## Tuning the density of CaO (rock salt) by share of O replaced by S

The aim is to find the share of O replaced by S that brings the density of CaO (rock salt) to 3.1 g/cm³, within 0.1 g/cm³. Each run is a revPBE+D3(BJ) calculation in Quantum ESPRESSO. For reference, the available settings are 0, 25, 50, 75 and 100 %, and no others.

At 100 %, the first calculation yields 2.7 g/cm³. Since the first run already used the outermost setting and fell short, only one side of the range is left to try. With 50 %, the value comes out at 2.9 g/cm³. The target is still ahead in the same direction. A run at 0 % gives 3.4 g/cm³. A linear estimate from the last two runs puts the target near 30 %. The closest setting that can be used is 25 %, and it gives 3.1 g/cm³. The value is now close enough to 3.1 g/cm³, and the search ends after four runs.